For TaW2N3 (Amm2), the biaxial strain in the (100) plane is varied until the volume per atom comes to 10.70 Å³, within 0.03 Å³. The calculations use PBEsol in VASP 6.6.1. No settings other than -1.5, 0, +1.5 and +3 % can be run.

The search begins at +1.5 %, which gives 10.49 Å³.

Value too low. The correction follows from the fact that stretching a crystal usually gives it more volume, so +3 % is run next and gives 10.70 Å³. That meets the target of 10.70 Å³. Search complete.